# Finding the biaxial strain in the (001) plane that gives ZnTe (zinc blende) a wanted band gap

The aim is to find the biaxial strain in the (001) plane at which ZnTe (zinc blende) has a band gap of 1.010 eV, to within 0.010 eV. Runs are made with PBEsol in VASP 6.6.1. Only the following settings can be run: 0, +0.8, +1.6 and +2.4 %.

Run 1 is at 0 %. It gives 1.235 eV. First run: extreme setting, value too high. Only the settings on one side remain, so +0.8 % comes next. Result: 1.159 eV.

Drawing a straight line through the last two points puts the target near +2.37 %. We run at +2.4 %, the closest setting, and get 1.015 eV. Since this lies within the tolerance, the setting is accepted and the search ends.